### Screening crystals that contain lead for a prescribed formation energy

To identify which of 13 crystals that contain lead has a formation energy of -0.7164 eV/atom within 0.0800 eV/atom, we compute the formation energy of individual candidates sequentially with PBE in GPAW. Known values of mean atomic mass for the candidates are given below.

```
candidate           mean atomic mass (u)
SiSn2Pb (Pmm2)                     118.2
Sr2SnPbO6 (C2/m)                    59.7
AuPbOF (P4/nmm)                    109.8
TlPb3 (Fm-3m)                      206.5
Pb4TeS3 (Cc)                       131.6
ZrSn2PbO6 (P4/mmm)                  63.2
GeSn2Pb (P-4m2)                    129.3
BaSn2PbO6 (Pmm2)                    67.8
BaCdPbO4 (I4mm)                     74.4
TaGe2Pb2C (P3m1)                   125.4
Zn2HgPbTe4 (Cm)                    131.1
Pb2TeS (Pm)                        143.5
Cs2PbCl6 (Fm-3m)                    76.2
```

Earlier results for crystals that contain lead show that those with a higher mean atomic mass mostly also have a higher formation energy. This tendency guides the choice of candidates.

The initial candidate, GeSn2Pb, returns a formation energy of 0.1212 eV/atom.

This result is too high, so a crystal with a lower mean atomic mass is chosen next: BaCdPbO4, with a mean atomic mass of 74.4 u. It gives -1.2529 eV/atom.

From a straight line through the last two results, a mean atomic mass of about 95.8 u is expected to meet the target. The remaining candidate nearest to this is AuPbOF, at 109.8 u, giving -0.7535 eV/atom.

This crystal is therefore the one sought, and the search ends after three runs.